Task: find the biaxial strain in the (100) plane at which the band gap of Al5Ga3N8 (P-4) reaches 3.169 eV within 0.006 eV, using PBE+D3(BJ) calculations in GPAW. All structures had been relaxed with PBE first. Runs are possible only at -3.6, -2.4, -1.2 and 0 %.

A first run at 0 % yields 3.059 eV. Since the first run, at an end setting, already gave a value that is too low, only one side is left. Next: -2.4 %, giving 3.165 eV. This lies within the tolerance. Done after two runs.